At which biaxial strain in the (11-20) plane does the band gap of SiC (P6_3mc) come to 1.590 eV, within 0.020 eV? This question is answered here with PBEsol calculations in SIESTA. Only the settings 0, +1, +2 and +3 % were available for the runs.

Starting at 0 %, the calculation returns 1.905 eV. Run one used an end setting and came out too high. That leaves settings on one side only. Next is +1 %, which gives 1.792 eV. Drawing a straight line through the last two results, the target would be reached at about +2.8 %. The closest setting available is +3 %, and it gives 1.585 eV. This is close enough to the target of 1.590 eV, so the search ended after three runs.